Which of the crystals of three elements has the wanted volume per atom

Among 11 crystals of three elements, we looked for one with a volume per atom of 20.51 Å³, within 0.60 Å³. The volume per atom was calculated with LDA in SIESTA 5.4.2, candidate by candidate.

The table below lists the known mean atomic mass of each candidate.

```
candidate        mean atomic mass (u)
Zn3CuS4 (P-43m)                  48.5
TaTeS (P-6m2)                   113.5
Sc2AlN3 (C2/c)                   26.5
Li8HfO6 (R-3)                    22.0
GaInTe2 (R3m)                   109.9
Au3SnSb (P2/m)                  166.3
AgAu2Sn (P-6m2)                 155.1
Ge2Se3S (P3m1)                   69.0
KNbS3 (Amm2)                     45.6
Sn3TeSe5 (P3m1)                  97.6
ScHfN2 (P4/mmm)                  62.9
```

We relied on a trend seen in crystals of three elements. Where the mean atomic mass was higher, the volume per atom was mostly larger too. The next candidate was picked on that basis.

A first calculation on Au3SnSb gave a volume per atom of 22.17 Å³. This was too high. We picked AgAu2Sn, with a lower mean atomic mass of 155.1 u. The result was 20.78 Å³. The crystal matched the target. We stopped here.